To find which of 10 crystals that contain barium has an elastic constant C12 of 106 GPa within 3 GPa, we run SevenNet-l3i5 calculations in SevenNet, one candidate at a time. The table below summarizes what earlier calculations give for the formation energy of each candidate.

```
candidate,structure,formation energy (eV/atom)
Ba2SrTi3O9,P-3m1,-3.10
BaCoNiAs2,I-4m2,-0.65
BaMgGe,half-Heusler,-0.38
BaTiS3,P3m1,-1.32
Ba2TiRuO6,Fm-3m,-2.42
Ba2TiTaO6,P4/mmm,-3.01
BaSn2PbO6,P4/mmm,-1.76
BaGeO3,cubic perovskite,-2.07
BaSiO3,cubic perovskite,-2.43
Ba2Si,antifluorite,-0.30
```

For crystals that contain barium, a higher formation energy has mostly gone along with a lower elastic constant C12 in earlier results. That trend guides which candidate to try.

We begin with BaSiO3, whose elastic constant C12 comes out as 170 GPa. With the result above the target, we try BaTiS3, whose formation energy of −1.32 eV/atom is higher. Its result is 66 GPa. A linear estimate through the two most recent results gives a formation energy of about −1.75 eV/atom. Of the candidates still available, BaSn2PbO6 lies nearest at −1.76 eV/atom, and its result is 85 GPa. The last two results, joined by a straight line, suggest a formation energy of about −2.25 eV/atom. The closest remaining match is Ba2TiRuO6, with −2.42 eV/atom, giving 105 GPa. This is the crystal we were looking for, so the search stops here.